Calculations with LDA, performed in VASP, are used to locate the biaxial strain in the (001) plane at which FeNi (P4/mmm) has a net spin moment per atom of 1.55 μB, within 0.01 μB. Before these calculations, the structures were relaxed with a different method, PBEsol. Calculations are available only at the following settings: -2.4, -1.2, 0, +1.2 and +2.4 %.

At 0 %, the starting point, the calculation returns 1.52 μB. This is too low, and a single run does not show which way to go, so a second run is made at −1.2 %. It gives 1.49 μB.

A straight line through the previous two results meets the target at approximately +1.2 %. Running at the nearest available setting, +1.2 %, gives 1.55 μB. That is close enough to the target of 1.55 μB, so the search stops after three runs.